# Adjusting the pressure to reach a target density in Si (P6_3/mmc)

At which pressure does the density of Si (P6_3/mmc) reach 2.33 g/cm³? We allow a tolerance of 0.01 g/cm³ and find the answer with PET-OMat-S calculations in UPET. To answer this, we work with a short list of settings: 0, 2, 4 and 8 GPa. No other settings can be used for the runs.

Our first calculation is at 0 GPa, and the result is 2.28 g/cm³.
Let us use what we know from physics. The current value is too low, and pressure raises the density. That points us toward 2 GPa, and the calculation gives 2.33 g/cm³.
This is close enough to the target of 2.33 g/cm³, so the search ends after two runs.